## Searching among crystals that contain molybdenum for a target elastic constant C11

Among 11 crystals that contain molybdenum, the aim is to find one with an elastic constant C11 of 320.3 GPa, within 7.0 GPa, calculating one candidate at a time with PET-OMat-S in UPET.

From earlier calculations, the formation energy is available for every candidate. These values appear in the table that follows.

```
candidate  structure  formation energy (eV/atom)
Hf2CrMoN4       P4mm                      -1.084
NbRuMo2      Heusler                       0.101
TiMo3         P4/mmm                      -0.099
NiMo2       fluorite                       0.674
VMo3N4         P-3m1                      -0.659
Ta2CrMoN4       P3m1                      -0.596
WMoGe            R3m                       0.254
NbAl3Mo4      P4/mmm                      -0.044
VMoP2           P3m1                      -0.735
V4MoAs4C        P3m1                      -0.303
AlCu2Mo       P4/mmm                      -0.003
```

For crystals that contain molybdenum, earlier results indicate that a higher formation energy usually comes with a lower elastic constant C11. The search uses this as a guide.

Starting with NiMo2, the calculation gives 213.5 GPa. Too low a result points to a lower formation energy, and NbRuMo2, at 0.101 eV/atom, is calculated next, yielding 320.9 GPa. Since the result is close enough to the target of 320.3 GPa, this is the crystal sought, found after two runs.